Share of Se replaced by S as a means to set the elastic constant C11 of PtSeO (P3m1)

The question is at which share of Se replaced by S the elastic constant C11 of PtSeO (P3m1) reaches 246.55 GPa, within 2.00 GPa. Calculations with rVV10 in the unnamed plane-wave code answer it. The calculations cover only the settings 0, 25, 75 and 100 %.

Starting at 75 %, the value is 235.56 GPa.

This is below the target. A second run, at 100 %, is needed to find the direction. It gives 247.01 GPa.

This lies close enough to the target of 246.55 GPa. The search stops after two runs.

Interpolating between the runs gives about 99.0 % for exactly 246.55 GPa.